We searched 13 crystals that contain germanium for a minimum direct gap of 3.397 eV within 0.200 eV, calculating one candidate at a time with mBJ in VASP. Relaxation of the structures was done earlier with PBE.

The known mean atomic mass of each candidate:

| candidate | structure | mean atomic mass (u) |
|---|---|---|
| Si5GeN8 | Pm | 23.22 |
| ZrHfGe2O6 | P4/mmm | 51.10 |
| Si4GeC5 | R3m | 24.50 |
| ZrGeO4 | I-4m2 | 37.98 |
| Ge2Sb2Se5 | Cm | 87.07 |
| Si2Ge | C2/c | 42.93 |
| GeBi2Te3S | Imm2 | 129.35 |
| Mg2WGeO6 | R3 | 40.11 |
| HfSi2Ge3N8 | Pm | 40.33 |
| SiGe3O8 | P2 | 31.16 |
| SiGeS4 | I-4 | 38.16 |
| La3Ge2N3O4 | Immm | 55.67 |
| ZnCu2GeSe4 | I-42m | 72.62 |

Earlier results for crystals that contain germanium show that those with a higher mean atomic mass mostly have a smaller minimum direct gap, which guides the choice. Starting with ZnCu2GeSe4, the minimum direct gap comes out as 0.258 eV. Since the value is too low, we pick Si5GeN8 with its lower mean atomic mass (23.22 u) and obtain 5.168 eV. By a straight line through the last two results, the target lies at a mean atomic mass of about 41.04 u. The closest remaining crystal, HfSi2Ge3N8 (40.33 u), gives 3.455 eV. The target, 3.397 eV, is met within tolerance, so the search ends with this crystal after three runs.